This section searches 9 crystals of space group Imm2 for one whose bulk modulus is 187.65 GPa, within 6.00 GPa. Each candidate is calculated separately with PBE in the unnamed plane-wave code. The formation energy of each candidate, known from earlier calculations, is listed in the following table.

```
candidate,formation energy (eV/atom)
Zr3Hf3N8,-1.5327
Ta2AsP,-0.7427
ZnCd4Se5,-0.6389
ZnCd4Te5,-0.4570
ZnCd4S5,-0.6825
GaIn2As2N,-0.0166
SrZrGa2Ag2,-0.2719
ZnHg2TeS2,-0.3048
TaNbAsP,-0.8068
```

Earlier results for crystals of space group Imm2 show that a higher formation energy mostly goes with a lower bulk modulus. This tendency guided the choice of candidates. ZnCd4S5 is calculated first and gives 55.79 GPa. Since the result is too low, Zr3Hf3N8 is chosen next for its lower formation energy of -1.5327 eV/atom. Its calculated value is 209.09 GPa. The result lies above the target, so TaNbAsP, whose formation energy is higher at -0.8068 eV/atom, is calculated next. It yields 182.23 GPa. This crystal is therefore the one sought.